### GaCuO2 (Cmc2_1): setting the lattice parameter b by pressure

Our goal here: a lattice parameter b of 5.838 Å for GaCuO2 (Cmc2_1), within 0.001 Å, by choosing the right pressure. All runs are done with PBEsol in VASP. Runs can only be done at the following settings: 0, 2.5, 5, 7.5 and 10 GPa.

At 0 GPa, our first calculation gives 5.823 Å. The first run used the setting at one end of the range, and its result was too low. That leaves only the settings on one side, so the next run uses 5 GPa, which gives 5.834 Å. A straight line through the last two runs reaches the target at about 6.8 GPa. The nearest setting available is 7.5 GPa, which gives 5.838 Å. The result lies within the tolerance, which completes the search.